A target work function in films that contain phosphorus

Take 12 films that contain phosphorus. We're looking for a work function of 2.994 eV, to within 0.100 eV. We compute one candidate at a time, with r2SCAN in VASP 6.6.1. Earlier calculations gave the mean nearest-neighbour distance for every candidate. The table lists them.

```
candidate       crystal structure    film  mean nearest-neighbour distance (Å)
GaRu2P(100)                  P2_1  14.1 Å                               2.3281
B6P(10-11)                   R-3m   9.5 Å                               1.7527
WP(001)                      Pnma  12.5 Å                               2.4499
Ta2NbP3(10-10)              P-62m  19.7 Å                               2.5116
CoP(100)                     Pnma  12.5 Å                               2.1699
KNi2Sb2P2(100)               Immm   6.3 Å                               2.3971
CrP2(100)                    C2/m  10.6 Å                               2.3028
AlP(10-10)              NiAs type   9.3 Å                               2.4794
TaNbAsP(010)                   Cm   6.7 Å                               2.4821
P3N5(100)                    Imm2   6.5 Å                               1.6197
Na3P(10-10)              P6_3/mmc  12.8 Å                               2.7469
SrZrPI(11-20)                 R3m   6.1 Å                               2.7769
```

Earlier results on films that contain phosphorus tell us something. Mean nearest-neighbour distances and work functions mostly move in opposite directions there. A larger mean nearest-neighbour distance points to a smaller work function. That guides the search.

For CrP2(100), the work function is 4.684 eV. That's our starting point. The value is too high, so we move to a larger mean nearest-neighbour distance. We take SrZrPI(11-20) (2.7769 Å) and get 2.364 eV. From the last two points, a straight line gives a mean nearest-neighbour distance of roughly 2.6482 Å. Na3P(10-10) is closest among the rest, at 2.7469 Å. We get 2.985 eV. That is close enough to 2.994 eV. We are done after three runs.